Which of 14 films with (11-20) faces reaches an ionisation energy of 5.40 eV, within 0.06 eV? Candidates are calculated one after another with PBE in GPAW with local orbitals.

For each candidate, the band gap is available from earlier calculations. The values are as follows.

```
candidate	crystal structure	film	band gap (eV)
Al2SbP(11-20)	R3m	8.3 Å	0.969
AlInSbN(11-20)	R3m	3.9 Å	1.581
GaAuTeS(11-20)	R3m	6.4 Å	0.476
ZnCdTe2(11-20)	P3m1	4.5 Å	2.637
Ga2BiSb(11-20)	R3m	9.0 Å	0.372
CdSnBiP(11-20)	R3m	8.9 Å	0.506
AlInAsP(11-20)	R3m	6.2 Å	0.502
CdSiN2(11-20)	R3m	9.5 Å	0.291
ScAgS2(11-20)	R3m	5.6 Å	1.562
MgPbTeSe(11-20)	R3m	6.4 Å	0.737
Mg2PBr(11-20)	R3m	4.2 Å	1.947
PbSbAsO6(11-20)	P312	7.8 Å	2.378
B2PN(11-20)	R3m	7.3 Å	0.233
In2BiSb(11-20)	–	7 Å, Bi at the surface	0.256
```

For films with (11-20) faces, earlier results link a larger band gap to a higher ionisation energy in most cases. This trend guides which candidate comes next.

1. The search starts with CdSiN2(11-20): ionisation energy is 4.95 eV.
2. To raise the value, MgPbTeSe(11-20) (band gap 0.737 eV, so larger) is tried: 4.60 eV.
3. MgPbTeSe(11-20) shifted the value the wrong way. Band gap does not account for everything here. AlInSbN(11-20) follows, chosen for its larger band gap of 1.581 eV. Result: 4.99 eV.
4. A straight line through the last two results puts the target at a band gap of about 2.468 eV. Closest among those left is PbSbAsO6(11-20) (2.378 eV), which gives 6.88 eV.
5. Mg2PBr(11-20) follows, chosen for its smaller band gap of 1.947 eV. Result: 5.40 eV.

The target is met within the tolerance, and this crystal ends the search.